Take CoSe (P4/nmm). We change its biaxial strain in the (001) plane until the Fermi velocity is 2.452 ×10⁵ m/s, within 0.030 ×10⁵ m/s. The calculations are LDA, done in Quantum ESPRESSO. The catch is that runs exist for -2, -1, 0, +1 and +2 % and for nothing in between.

The first run is at 0 %. It gives 2.524 ×10⁵ m/s.

Too high. With only one point, the direction is unclear. A second run at −2 % gives 2.894 ×10⁵ m/s.

The value moved away from the target. We switch direction and run at +1 %. That gives 2.368 ×10⁵ m/s.

The target 2.452 ×10⁵ m/s is between two neighbouring settings, 0 % and +1 %. Each result is outside the tolerance. The closer of the two is 0 %, which gives 2.524 ×10⁵ m/s. If we connect the two results with a straight line, it reaches the target at about +0.5 %.